Finding the pressure that gives VGe2Sb (P3m1) the wanted volume per atom

At which pressure does the volume per atom of VGe2Sb (P3m1) come to 21.334 Å³, within 0.100 Å³? We answer this with rev-vdW-DF2 calculations in VASP 6.6.1. Calculations are only available at the following settings: 0, 2, 4 and 6 GPa.

The first run, at 0 GPa, gives 22.922 Å³. The value so far is too high. Since pressure lowers the volume per atom, the next setting to try is 2 GPa, which gave 21.988 Å³. Drawing a straight line through the last two results puts the target at about 3.4 GPa. We run at 4 GPa, the closest setting available, and get 21.265 Å³. With that, the result is within the tolerance and the search is done.